Calculations with PBE in FLEUR MaX-R8.1 are used to find which of 10 crystals of two elements has an effective hole mass of 0.252 mₑ, within 0.050 mₑ. They are made for one candidate at a time. The structures used here are not relaxed with the present method but had been relaxed earlier with PBEsol.

The table below lists the band gap of each candidate, as known from earlier calculations.

```json
[
  {"candidate": "MgO (R-3m)", "band gap (eV)": 4.127},
  {"candidate": "CdF2 (fluorite)", "band gap (eV)": 3.116},
  {"candidate": "Mg3As2 (Pn-3m)", "band gap (eV)": 0.664},
  {"candidate": "NaCl (rock salt)", "band gap (eV)": 5.171},
  {"candidate": "Ga2O3 (R-3c)", "band gap (eV)": 2.748},
  {"candidate": "CaS (rock salt)", "band gap (eV)": 2.293},
  {"candidate": "CaTe (rock salt)", "band gap (eV)": 1.429},
  {"candidate": "Li2Se (antifluorite)", "band gap (eV)": 2.957},
  {"candidate": "AlAs (zinc blende)", "band gap (eV)": 1.460},
  {"candidate": "TlCl (CsCl type)", "band gap (eV)": 1.927}
]
```

Earlier results for crystals of two elements show that those with a larger band gap mostly have a larger effective hole mass. This guides the choice of the next candidate.

We begin with CaS and obtain 0.489 mₑ. Since the value is too high, the next candidate is TlCl, with a smaller band gap of 1.927 eV. Its result is 0.370 mₑ. A straight line through the last two points meets the target at a band gap of about 1.564 eV. The nearest candidate left, AlAs with 1.460 eV, gives 0.238 mₑ. This crystal is therefore the one we were looking for.